Which biaxial strain in the (010) plane gives Al3CoNiCu (Pm) a mean nearest-neighbour distance of 2.466 Å, within 0.001 Å? Runs with PBEsol in VASP settle it. The search is limited to -2.25, -1.5, -0.75 and 0 %, as runs at other settings are not possible.

The first run, at 0 %, gives 2.469 Å. The current value is too high. It is known that stretching a crystal usually moves its atoms apart. This points to -1.5 %, and the run there gives 2.463 Å. The last two results, joined by a straight line, hit the target at about -0.75 %. A run at -0.75 %, the nearest setting, gives 2.466 Å. The result lies within the tolerance, so no further run is needed.